## Setting the Fermi velocity of TiAlW (P-6m2) with the pressure: a worked example

In this example we search for a value of the pressure. At that value, the Fermi velocity of TiAlW (P-6m2) should be 5.12 ×10⁵ m/s, give or take 0.01 ×10⁵ m/s. We use PBEsol in Quantum ESPRESSO for every run. Only the following settings can be chosen for a run: 0, 2.5, 5 and 7.5 GPa.

First we try 0 GPa. We obtain 5.04 ×10⁵ m/s. A result that is too low at the outermost setting leaves only one direction open. The subsequent run therefore used 2.5 GPa, for which the value was 5.10 ×10⁵ m/s. We moved in the right direction, but not far enough. The next run is further on, at 5 GPa. It gives 5.16 ×10⁵ m/s. The search ends without a match. The target is 5.12 ×10⁵ m/s. It lies between the results for 2.5 GPa and 5 GPa, which are neighbouring settings. Neither result is within the tolerance. 2.5 GPa comes closest, with 5.10 ×10⁵ m/s. By linear interpolation, the target would be reached at about 3.3 GPa.